To find which of 12 crystals that contain barium reaches an elastic constant C12 of 63.48 GPa within 3.00 GPa, calculations with MACE-MPA-0 in MACE 0.3.16 are made candidate by candidate. Earlier calculations provide the formation energy for every candidate, as collected in the following table.

```
candidate               formation energy (eV/atom)
Ba3Zr2TiO9 (P-3m1)                          -3.325
BaPbP (P-6m2)                               -0.514
BaLi4Se2I2 (P4/mmm)                         -1.370
BaCd3S4 (Pm-3m)                             -0.727
BaInAuAs2 (P3m1)                            -0.585
Ba4TaNbAl2O12 (I4/mmm)                      -3.017
Ba2HfRuO6 (Fm-3m)                           -2.716
BaSrTiPbO6 (F-43m)                          -2.515
BaCaRu2O6 (P4/mmm)                          -1.837
Ba3Sc2O6 (I4/mmm)                           -3.169
Ba2ZrSnSe6 (P4/mmm)                         -1.213
Ba2InOsO6 (Fm-3m)                           -2.056
```

For crystals that contain barium, earlier results indicate that the elastic constant C12 is mostly lower where the formation energy is higher. The search uses this as a guide.

First comes BaCaRu2O6, with an elastic constant C12 of 150.52 GPa.

Since the result is too high, the next candidate has a higher formation energy. This is BaPbP, at -0.514 eV/atom, and it gives 65.54 GPa.

The crystal thus meets the target within the tolerance, and the search ended.